It was to be found at which pressure the lattice parameter c of SiO2 (P3_121) comes to 5.22 Å, within 0.01 Å. For this, calculations were run with PET-MAD-S 1.6 in UPET. Only 0, 5, 10 and 20 GPa are available as settings for these runs.

The first run, at 5 GPa, gave 5.28 Å.

The run so far gave a value that is too high, and pressure usually shortens the lattice parameters. This points towards 10 GPa, which was run next and gave 5.22 Å. The tolerance is met by this value, so the search was concluded.